We determine the thickness of a film with (110) faces at which the mean nearest-neighbour distance of MoB4 (Immm) reaches 1.8301 Å within 0.0008 Å, using PBEsol calculations in the unnamed plane-wave code. Within this study, simulations are restricted to 7.6, 10.1, 12.6 and 15.2 Å.

A first calculation at 15.2 Å returns 1.8386 Å. An initial calculation at the limit of the range gave a value above the target. Only settings in one direction are therefore left, and 10.1 Å follows with 1.8298 Å. This value is within the tolerance, and the search stops here after two runs.